### Finding the biaxial strain in the (001) plane at which HfTiN2 (C2/m) reaches a target density

The question for HfTiN2 (C2/m) is this: at which biaxial strain in the (001) plane does its density come to 9.72 g/cm³, within 0.02 g/cm³? Calculations with PBE in VASP will tell us. Here the choice is limited: a run can be performed at 0, +0.8, +1.6 and +2.4 %, and at no other setting.

The search opens with a run at 0 %, which gives 9.81 g/cm³. So far the result is too high. Physics tells us that stretching a crystal usually lowers its density, and following that hint we move to +0.8 %, where the value comes out at 9.71 g/cm³. This meets the target of 9.72 g/cm³ within the tolerance, which brings the search to an end. If we interpolate between the runs, the value of exactly 9.72 g/cm³ corresponds to about +0.720 %.